### A search among crystals of space group P3m1 for a given effective electron mass

This search covers 8 crystals of space group P3m1. We seek an effective electron mass of 0.174 mₑ within 0.020 mₑ. Each candidate is calculated in turn with PBEsol in VASP.

The table lists the minimum direct gap of each candidate, taken from earlier calculations.

| candidate | minimum direct gap (eV) |
|---|---|
| Cu2BrCl | 0.504 |
| ScAl4BN6 | 2.332 |
| Al4As3P | 1.723 |
| Cd2H2BrClO2 | 1.584 |
| Ca2AsI | 2.056 |
| GaAl3As4 | 1.050 |
| YAl3In2N6 | 1.592 |
| Cd5PbSe3S3 | 0.899 |

Among crystals of space group P3m1, those with a larger minimum direct gap mostly have a larger effective electron mass, according to earlier results. The search uses this trend. A first calculation, for YAl3In2N6, gives 0.434 mₑ. Too high, so a crystal with a smaller minimum direct gap is tried: Cd5PbSe3S3, at 0.899 eV, which gives 0.199 mₑ. This is too high, so a crystal with a smaller minimum direct gap is next: Cu2BrCl, with 0.504 eV. It gives 0.166 mₑ. The target is met by Cu2BrCl, at 0.166 mₑ. In total, we made three runs.